Choice of biaxial strain in the (010) plane for a target mean nearest-neighbour distance of Ga6As5P (Cm)

We search for the biaxial strain in the (010) plane that brings the mean nearest-neighbour distance of Ga6As5P (Cm) to 2.402 Å, within 0.003 Å, using PBEsol calculations in VASP. Runs can be made at -3, -2, -1 and 0 % and at no other settings.

A first run at −3 % gives 2.370 Å. As the value is too low and stretching a crystal usually moves its atoms apart, the next run uses −1 %. The result is 2.397 Å. The step was too small. Going further, to 0 %, gives 2.410 Å. None of the available settings meets the target. The results for −1 % and 0 %, which are neighbours, enclose 2.402 Å but both lie outside the tolerance. Of the two, −1 % is closer, with 2.397 Å. Linear interpolation gives an estimate of about −0.6 %.